### Determination of the share of Co replaced by Pd at which Co4Ag5Sn3 (P3m1) attains a target density of states near the Fermi level

The aim was to find the share of Co replaced by Pd for which the density of states near the Fermi level of Co4Ag5Sn3 (P3m1) equals 0.758 states/eV per atom to within 0.020 states/eV per atom. To this end, PBE calculations were run with SIESTA. All structures had been relaxed previously, using PBEsol. Runs are available at 0, 25, 50, 75 and 100 % only.

The first run, at 75 %, gave 0.564 states/eV per atom. The first value lies below the target. To establish which way to proceed, a second run was carried out at 25 %. The result was 0.725 states/eV per atom. The last step went in the right direction but not far enough. The next run was therefore made further on, at 0 %, and gave 0.765 states/eV per atom. This lies within the tolerance, and the search is ended. Interpolation between the runs places the exact target of 0.758 states/eV per atom at about 4.4 %.